Pressure required for a specified mean nearest-neighbour distance in NiRuSi4 (R-3m)

For NiRuSi4 (R-3m), the pressure is varied until the mean nearest-neighbour distance equals 2.342 Å within 0.002 Å. Each run is a MACE-MPA-0 calculation in MACE. Calculations can be carried out for 0, 2.5, 5 and 7.5 GPa only, and at no other setting.

The search starts at 0 GPa, which gives 2.380 Å.

Status: too high. Because pressure usually brings the atoms closer together, the search moves to 2.5 GPa, which yields 2.367 Å.

The last two runs, joined by a straight line, give an estimate of about 7.3 GPa. The next run is at 7.5 GPa, the nearest setting available, and gives 2.343 Å.

This satisfies the tolerance, so no further runs are needed. Total: three runs.